Target: a lattice parameter a of 3.587 Å for ZrTi2VSi4 (Pmm2), to within 0.003 Å. Variable: pressure. Calculations: PBE, the unnamed code. Calculations are available only at 0, 4, 8 and 16 GPa.

An initial calculation at 0 GPa gives 3.606 Å.

It is known that pressure usually shortens the lattice parameters. As the value so far is too high, the search continued with 4 GPa. The result was 3.587 Å.

This satisfies the tolerance for the target value 3.587 Å, and the search ends after two runs.